Take 10 crystals that contain sodium. We look for a band gap of 0.879 eV, with a tolerance of 0.100 eV. We calculate one crystal after another with MS2 in VASP. The atoms were not relaxed in these runs. That step had been done before, with PBE.

We do know the mean atomic mass of every candidate. The table lists it:

| candidate | structure | mean atomic mass (u) |
|---|---|---|
| CsNaGeAs2 | Ima2 | 75.7 |
| NaIn | Fd-3m | 68.9 |
| NaLiNb2O6 | R3 | 31.2 |
| Na2TaNbO6 | R3 | 41.6 |
| Na2IrO3 | C2/m | 47.7 |
| NaDyS2 | R-3m | 62.4 |
| NaScTeS | R3m | 56.9 |
| NaLiTa2O6 | R3 | 48.8 |
| NaGeN | P6_3mc | 36.5 |
| NaAuTe | P6_3/mmc | 115.9 |

We can lean on earlier results for crystals that contain sodium. In those, the band gap is mostly smaller where the mean atomic mass is higher. So we pick candidates with that in mind.

1. The first candidate is NaIn. Its band gap comes out at 0.000 eV.
2. That is too low. So we want a crystal whose mean atomic mass is lower. We take NaScTeS, with a mean atomic mass of 56.9 u. It gives 0.882 eV.

This meets 0.879 eV within the tolerance. So the search has found its crystal.